Target: a band gap of 2.530 eV for Mg3CdS4 (P-43m), within 0.007 eV. Setting: biaxial strain in the (111) plane. Method: PBEsol in SIESTA. The available settings are limited to -4.5, -3, -1.5 and 0 %.

First up is 0 %, giving 2.662 eV.
Run one used an extreme setting, and its value was too high. That leaves settings on one side only, and −1.5 % comes next, giving 2.658 eV.
The result moved toward the target without reaching it, so −4.5 % comes next. It gives 2.530 eV.
That is within tolerance of the target, so the search stops here after three runs.